# Searching crystals that contain silicon for a target mean nearest-neighbour distance

A mean nearest-neighbour distance of 2.2660 Å is wanted, within 0.0300 Å. The candidates are 14 crystals that contain silicon. Each is calculated in turn, with PBE in VASP 6.6.1. The mean atomic mass is already known for each candidate. It is listed below.

```
candidate   structure  mean atomic mass (u)
MnFeCoSi        F-43m                    49
Ti2SiC           R-3m                    34
K2Si2Pb2O7        P-3                    51
Hf2TiSi3C6       P31m                    47
SiC3             P3m1                    16
NbW3Si8          C2/m                    72
Ti2Ni2PtSi     P2_1/m                    73
ZrNbSiGe         Pmm2                    71
Na2CoSiO4        C2/m                    25
Fe3RuSi4           R3                    48
NiPdSi2        P2_1/m                    55
SiSe2           I-42d                    62
YMn6Si4Ge2     P6/mmm                    52
Ni3PtSi8       P4/mmm                    50
```

Earlier results for crystals that contain silicon show that those with a higher mean atomic mass mostly have a larger mean nearest-neighbour distance. This is used to guide the choice.

For YMn6Si4Ge2, taken first, a mean nearest-neighbour distance of 2.4678 Å is found. The result is too high. A lower mean atomic mass is therefore sought. Ti2SiC is chosen (34 u), and it gives 2.2694 Å. With this crystal, the search is complete after two runs.